For Ga2SbAs (P-4m2), the biaxial strain in the (001) plane giving a mean nearest-neighbour distance of 2.5719 Å, within 0.0010 Å, is located through PBE calculations in the unnamed code. Runs are possible only at -0.5, 0, +0.5 and +1 %.

The first run, at 0 %, gives 2.5638 Å. Stretching a crystal usually moves its atoms apart. As the value is too low, +1 % is the next setting to try. It gives 2.5743 Å. The target lies between the results at 0 % and +1 %. The next run, at +0.5 %, gives 2.5692 Å. Look at +0.5 % and +1 %. No other setting lies between them. The target of 2.5719 Å falls between their results. But both results miss the tolerance. So the search ends with +1 % as the closest, at 2.5743 Å. Drawing a straight line between the two results gives about +0.76 %.